At what biaxial strain in the (001) plane does the band gap of YScGa2O6 (P2_1/c) come to 2.363 eV, within 0.010 eV? The runs below, done with PBEsol in CP2K, answer this. I should say that runs are possible at -3, -2, -1 and 0 % and at nothing in between.

The first run, at 0 %, gave 2.239 eV. The first run was at one end of the available settings, and its result came out too low. That leaves only the settings on one side, so the next run used -2 %, which gives 2.393 eV. The target is between what -2 % and 0 % gave, so I chose -1 % in between. That gave 2.323 eV. The closest result comes from -2 %, at 2.393 eV, and it still lies outside the tolerance. The target of 2.363 eV sits between the results for -2 % and -1 %, two neighbouring settings, and a straight line between those results would reach it at about -1.6 %.